Using PBE in VASP, we searched for the biaxial strain in the (001) plane at which the volume per atom of GeSn2N4 (P2_1/m) came to 15.873 Å³, within 0.030 Å³. For this question, the available settings were 0, +1, +2 and +3 %, and each run used one of these values.

I started at 0 %, which gave 15.631 Å³. At this point the value was too low. From physics, stretching a crystal usually gives it more volume. Following this, +1 % was run next and gave 15.787 Å³. A linear estimate based on the last two runs gave about +1.6 %. The run at the nearest available setting, +2 %, gave 15.934 Å³. The search ended without a suitable setting. The target of 15.873 Å³ lay between the results for +1 % and +2 %, which are neighbouring settings, but neither result was within the tolerance. The closer one was +2 %, with 15.934 Å³, and a straight line between the two results reached the target at about +1.6 %.